Finding the pressure for a set density in Fe2SeS (P-6m2)

The task is to find the pressure that brings the density of Fe2SeS (P-6m2) to 7.23 g/cm³, within 0.01 g/cm³. Each run uses r2SCAN+SOC in the unnamed code. Only the settings 0, 2, 4 and 6 GPa are available for this search.

The initial setting is 0 GPa, and the result is 6.98 g/cm³. The value so far is too low. Since pressure raises the density, the search moves to 4 GPa, which gives 7.15 g/cm³.

A linear estimate from the last two runs puts the target near 5.9 GPa. The run at 6 GPa, the closest setting available, gives 7.23 g/cm³. This lies within the tolerance, so the search stops here.